The task was to identify, among 8 films with (100) faces, a crystal with an electron affinity of 3.574 eV ± 0.090 eV. I calculated candidates one by one using PW91 in SIESTA. I took the structures from an earlier relaxation at the PBE level. I start from the band gap of the candidates, which earlier calculations have already determined. The values are listed below.

```
candidate       crystal structure             film  band gap (eV)
LaAlO3(100)                I4/mcm            8.1 Å            3.8
SiGe2(100)                 Pmn2_1  4.0 Å, H-capped            2.2
KAlF4(100)                  I-4m2           18.3 Å            6.1
CsClO3(100)                Pmn2_1            9.8 Å            5.2
HfO2(100)                  Pca2_1            7.9 Å            4.0
Mg2SiSnN4(100)                I-4            4.7 Å            0.7
Si2PbC3(100)                 Imm2            6.5 Å            0.3
HfGeO4(100)                  Cmmm            9.9 Å            0.4
```

Among films with (100) faces, earlier results indicate that a larger band gap usually comes with a smaller electron affinity. This tells me which candidate to try.

I began with SiGe2(100), whose electron affinity I calculated as 2.893 eV. To bring the value up, I picked HfGeO4(100), with a smaller band gap (0.4 eV), and got 7.205 eV. To bring the value down, I picked Mg2SiSnN4(100), with a larger band gap (0.7 eV), and got 3.547 eV. This is the crystal the search was meant to find, and no further candidates need checking.